One by one, 11 crystals of space group Amm2 that contain sulfur can be calculated with PBE0@PBE in GPAW. The question is which of them has a band gap of 4.0 eV, within 0.1 eV. All geometries had first been relaxed with PBE, a different method from the one used here. The following table lists the known mean atomic mass of each candidate.

\begin{tabular}{lr}
\hline
candidate & mean atomic mass (u) \\
\hline
Mg2Zn2TeS3 & 50.39 \\
Zn4TeS3 & 60.66 \\
Mg4TeS3 & 40.12 \\
MgHg3S4 & 94.29 \\
MgZn3S4 & 43.59 \\
Mg3ZnTeS3 & 45.26 \\
MgZn3TeS3 & 55.53 \\
Cd2SeSO8 & 38.65 \\
MgCd3S4 & 61.22 \\
Cd4TeS3 & 84.18 \\
Zr3HfS8 & 59.05 \\
\hline
\end{tabular}

Earlier results for crystals of space group Amm2 that contain sulfur show that those with a higher mean atomic mass mostly have a smaller band gap. This guides the choice of the next candidate. The first candidate is Cd2SeSO8, with a band gap of 4.7 eV. That is too high, so the next candidate should have a higher mean atomic mass: Mg2Zn2TeS3, at 50.39 u. It gives 2.6 eV. A straight-line estimate from the last two runs calls for a mean atomic mass of around 42.56 u. Next comes MgZn3S4, the nearest remaining candidate at 43.59 u, which gives 4.0 eV. That matches the target of 4.0 eV within the tolerance, so the search ends with this crystal.